### Adjusting the share of S replaced by Te until Zn4Be2Se3S3 (Cm) has the wanted mean nearest-neighbour distance

The question is at which share of S replaced by Te the mean nearest-neighbour distance of Zn4Be2Se3S3 (Cm) reaches 2.2418 Å, within 0.0080 Å. I answer it with PBEsol calculations in VASP. Keep in mind that the setup allows 0, 33.3, 66.7 and 100 % and nothing else.

The first run, at 100 %, gives 2.3944 Å.

The first run was made at an extreme of the available settings, and the value obtained was too high. Only the settings on one side therefore remain, and 33.3 % is taken next. It gives 2.2778 Å.

A straight line through the last two runs reaches the target at about 13 %. The nearest setting available is 0 %, and it gives 2.2377 Å.

That is within the tolerance, and the search stops here.